### Screening crystals of space group R-3m for a given volume per atom

Among 15 crystals of space group R-3m, one with a volume per atom of 15.49 Å³, within 0.70 Å³, is sought. Calculations use PBE in VASP 6.6.1, for one candidate at a time. For all candidates, the mean atomic mass is known in advance. It is given below.

| candidate | mean atomic mass (u) |
|---|---|
| TaH | 90.98 |
| Ga2InO | 67.57 |
| B3As2 | 36.45 |
| B2Bi3 | 129.71 |
| Ba2Ho3Te | 149.51 |
| Ag2IBr | 105.64 |
| Be3S2 | 18.23 |
| BeAs | 41.97 |
| AlNi3 | 50.77 |
| Mo | 95.95 |
| InP2 | 58.92 |
| NaH3 | 6.50 |
| Hf4Br | 158.77 |
| CuAu | 130.26 |
| LiNbO3 | 29.57 |

Earlier work on crystals of space group R-3m shows a trend. A higher mean atomic mass mostly comes with a larger volume per atom. The next candidate is chosen with this in mind.

The search begins with NaH3, which gives a volume per atom of 11.10 Å³.

This lies below the target. We therefore try LiNbO3, whose mean atomic mass is higher, at 29.57 u. Its result is 12.24 Å³.

A linear estimate from the last two results points to a mean atomic mass near 95.34 u. The closest remaining candidate is Mo (95.95 u). Its result is 16.19 Å³.

This is the answer. Mo reaches 16.19 Å³ and meets the target after three runs.